For ZrHfCl8 (P2), we seek the share of Cl replaced by Br giving a mean nearest-neighbour distance of 2.53 Å, with a tolerance of 0.01 Å, from PBE+D3(BJ) calculations carried out in GPAW. Calculations are available only at 0, 37.5, 50, 87.5 and 100 %.

A first run at 50 % returns 2.47 Å. With the value too low and only one point available, the direction is unclear. A second run at 37.5 % gives 2.44 Å. A straight line through the last two runs reaches the target at about 75 %. The nearest available setting, 87.5 %, gives 2.53 Å. With this, the search for 2.53 Å is complete after three runs.

All runs are collected in the table below, in the order of execution.

```
share replaced (%)	mean nearest-neighbour distance (Å)
50	2.47
37.5	2.44
87.5	2.53
```